## The minimum optical phonon frequency of crystals of four elements and the search for a target value

Using N12 in VASP 6.6.1, we calculate the minimum optical phonon frequency of 11 crystals of four elements one by one until a value of 17.2 cm⁻¹, within 3.0 cm⁻¹, is found. The known values of the mean atomic mass for all candidates are collected in the table below.

```
candidate   structure  mean atomic mass (u)
LiIn3P2Te2      P-4m2                 83.57
InNiCuPd         Pmmm                 85.87
Cu2ZnSnS4       I-42m                 54.93
AlCd2AgSe4      I-42m                 84.44
KIn3P2Te2       P-4m2                 87.59
In3AgP2Te2      P-4m2                 96.18
LiAlCd2Se4      I-42m                 71.83
NiCuPdSb         Pmmm                 87.60
Sr2ZnBiP       P2_1/m                 96.11
In3AuP2Te2      P-4m2                107.32
Mg2ZnCdO4        R-3m                 36.30
```

Earlier results for crystals of four elements show that those with a higher mean atomic mass mostly have a lower minimum optical phonon frequency. We use this to guide the choice among the candidates. For InNiCuPd, the first candidate, the calculation yields 96.1 cm⁻¹. This is too high, so the next candidate should have a higher mean atomic mass. We take In3AgP2Te2, with a mean atomic mass of 96.18 u, and obtain 26.0 cm⁻¹. Too high. Following the rule of thumb, we move to a higher mean atomic mass and calculate In3AuP2Te2 (107.32 u), which gives 19.9 cm⁻¹. This is close enough to the target of 17.2 cm⁻¹, so this is the crystal we set out to find.